Finding the pressure at which GaAs (Pa-3) reaches a target density

At which pressure does the density of GaAs (Pa-3) come to 6.259 g/cm³, within 0.020 g/cm³? This was determined from Tersoff calculations in LAMMPS 22 Jul 2025. Only the settings 0, 1.5, 3 and 6 GPa are accessible in the present set of runs.

The first run, at 0 GPa, gives 5.862 g/cm³. At this stage the result was too low. It is known that pressure raises the density, so 1.5 GPa was chosen next, giving 5.968 g/cm³. The linear estimate from the last two runs is about 5.6 GPa. Choosing the nearest setting, 6 GPa, gives 6.257 g/cm³. Since this result is within the tolerance, no further runs were needed. In total, the search took three runs.